# A crystal of required minimum direct gap, sought among crystals that contain germanium

This entry seeks a crystal with a minimum direct gap of 0.907 eV, within 0.070 eV, among 12 crystals that contain germanium. Each candidate is calculated in turn with LDA, using GPAW. Structural relaxation had been carried out earlier with r2SCAN+rVV10.

The following table gives the known mean atomic mass of every candidate.

```
candidate          mean atomic mass (u)
GeSnS4 (P-3m1)                    53.26
ScGe2BiTe5 (P3m1)                115.24
Ge8Te3Se4S (Pm)                   81.99
AlGeTe3 (P-31m)                   96.48
CdGeO2 (P4/nmm)                   54.26
GeSnO4 (P-3m1)                    42.56
Ge2Sn2Se3S (Pm)                   81.46
GeBiSbTe4 (Pm)                   130.54
Ge3SnO6 (R3)                      43.26
GeBiSbTe4 (C2/m)                 130.54
Ge2SeS (Amm2)                     64.07
Ge4SnTe4Se (R3m)                  99.86
```

Earlier results for crystals that contain germanium show that those with a higher mean atomic mass mostly have a smaller minimum direct gap. This guides the choice of candidate.

Starting with GeSnO4, one obtains 2.074 eV. The value lies above the target, so Ge8Te3Se4S, whose mean atomic mass of 81.99 u is higher, is calculated next, giving 0.622 eV. From the last two results, a linear estimate suggests a mean atomic mass of about 74.25 u. The remaining candidate nearest to this is Ge2Sn2Se3S (81.46 u), giving 0.963 eV. As the value meets the target of 0.907 eV within the tolerance, the search ends with this crystal.